I searched 16 crystals that contain palladium for a volume per atom of 19.0 Å³, allowing 0.2 Å³ either way, calculating one candidate at a time with PBE in SIESTA 5.4.2.

Each candidate is listed below with its mean atomic mass, known in advance.

| candidate | mean atomic mass (u) |
|---|---|
| PdPt3Si3Ge (Pm) | 106.1 |
| PdRu3Ge4 (Pm) | 87.5 |
| PdPtSi2 (Cc) | 89.4 |
| ZnAlPd (half-Heusler) | 66.3 |
| FePd (P4/mmm) | 81.1 |
| Zn2AuPdGe2 (R3m) | 96.6 |
| PdF2 (P4_2/mnm) | 48.1 |
| PdPt3Si2Ge2 (Pm) | 111.6 |
| PdPt2S3 (Cmc2_1) | 98.8 |
| CoPdSiGe (Pmn2_1) | 66.5 |
| Cd3Pd (Cu3Au type) | 110.9 |
| Li2CdPd (Heusler) | 58.2 |
| Ni3PdGe4 (Pm) | 71.6 |
| Co2Pd4SiGe2 (Pm) | 79.7 |
| NiPdSi2 (P2_1/m) | 55.3 |
| LaPd2 (P6/mmm) | 117.2 |

I chose candidates using a trend from earlier results for crystals that contain palladium. Within this group, a higher mean atomic mass is mostly accompanied by a larger volume per atom. The first candidate was Li2CdPd. Its volume per atom came out as 15.2 Å³. That is too low, so I moved to a crystal with a higher mean atomic mass: PdPtSi2, at 89.4 u. It gave 15.4 Å³. The result was below the target, so the next run was LaPd2, with its higher mean atomic mass of 117.2 u. It gave 22.8 Å³. A straight line through the last two results puts the target at a mean atomic mass of about 102.9 u. Of the candidates left, PdPt3Si3Ge comes nearest with 106.1 u, and it gave 15.8 Å³. The last two results place the target at a mean atomic mass of about 111.2 u on a straight line. Nearest among the remaining crystals is Cd3Pd (110.9 u), which gave 19.0 Å³. This crystal is the one I was looking for, so the search ends here.